### Target band gap among crystals of three elements

Which of 9 crystals of three elements has a band gap of 0.6 eV, within 0.1 eV? Candidates were calculated one at a time with HSE06+D3(BJ) in VASP. The structures used here came from an earlier relaxation with r2SCAN+D3(BJ).

Known values of the mean atomic mass for the candidates were as follows:

| candidate | structure | mean atomic mass (u) |
|---|---|---|
| Bi2Te2Se | Cm | 150.4 |
| TaPtSe4 | P-3m1 | 115.3 |
| AlInSe2 | Cm | 74.9 |
| SiSeS | P2/m | 46.4 |
| BiSb3Te6 | Pm | 134.0 |
| Zr3SnS8 | Cm | 54.1 |
| InBi3Se6 | R-3m | 121.6 |
| H8SeC9 | P2_1/c | 10.8 |
| P8Se11O | P1 | 56.6 |

Among crystals of three elements, earlier results had shown that the band gap was mostly smaller where the mean atomic mass was higher. The candidates were picked with this in mind. The first candidate was H8SeC9, with a band gap of 3.3 eV. The result was too high. Next came BiSb3Te6, with a higher mean atomic mass of 134.0 u, which gave 0.6 eV. This one fell within the tolerance and was taken as the result of the search for 0.6 eV.